Finding the pressure that gives W4Si3Ge5 (Imm2) the wanted volume per atom

Using BEEF-vdW in VASP, we look for the pressure at which the volume per atom of W4Si3Ge5 (Imm2) equals 14.758 Å³ to within 0.050 Å³. Keep in mind that calculations are available only at 0, 5, 10 and 15 GPa, so the answer has to be one of these settings.

The first run, at 15 GPa, gives 13.779 Å³. So far the result is too low. Recall that pressure lowers the volume per atom. Following that, we try 5 GPa next and obtain 14.390 Å³. From the last two runs, a linear estimate gives roughly −1.0 GPa. The closest available choice is 0 GPa, where we find 14.759 Å³. This is within the tolerance, so the search stops here.